At which strain along [001] under uniaxial stress does the band gap of InAlSb2 (P-4m2) equal 0.738 eV, within 0.005 eV? The question is answered by revPBE+D3(BJ) calculations in GPAW. Before these calculations, the structures had been relaxed with LDA. Runs are restricted to the settings -0.75, 0, +0.75 and +1.5 %.

At +1.5 %, the first run yields 0.706 eV.
The value from the first run was too low, and that run already used an extreme setting. So the search can only go one way. +0.75 % comes next and gives 0.740 eV.
This satisfies the tolerance. In total the search comprised two runs.